We search 13 crystals that contain germanium for a minimum direct gap of 1.328 eV, within 0.200 eV, calculating one candidate at a time with r2SCAN in VASP.

Earlier calculations give the mean nearest-neighbour distance of each candidate:

| candidate | structure | mean nearest-neighbour distance (Å) |
|---|---|---|
| GeS2 | P6_222 | 2.234 |
| CuAgHgGeS4 | I-4 | 2.332 |
| SiGeO4 | P321 | 1.659 |
| CdGeP2 | I-42d | 2.393 |
| InGe2SbTe5 | Cm | 2.788 |
| Si5Ge6Sn | P-4m2 | 2.430 |
| ZrTiGe2O6 | I4mm | 1.951 |
| SiGeSn2 | P-4m2 | 2.620 |
| Sc3Ge2BiTe8 | Pm | 2.851 |
| Si2GeSnO8 | Pm | 1.829 |
| Si3GeO8 | Cmmm | 1.777 |
| LaTiAlGeO6 | F-43m | 2.047 |
| Si5Ge | Pmma | 2.359 |

Among crystals that contain germanium, a larger mean nearest-neighbour distance mostly goes with a smaller minimum direct gap, according to earlier results. This guides our next pick.

For Sc3Ge2BiTe8, our first candidate, the minimum direct gap is 0.446 eV.

The value is too low. Next comes SiGeSn2, whose mean nearest-neighbour distance of 2.620 Å is smaller, and it gives 0.280 eV.

Contrary to the rule of thumb, SiGeSn2 takes us further from the target. Clearly, the mean nearest-neighbour distance is not all that counts. We need a higher value, so we choose CdGeP2, with a smaller mean nearest-neighbour distance of 2.393 Å. Its result is 1.237 eV.

This is the crystal we are looking for, so the search stops here.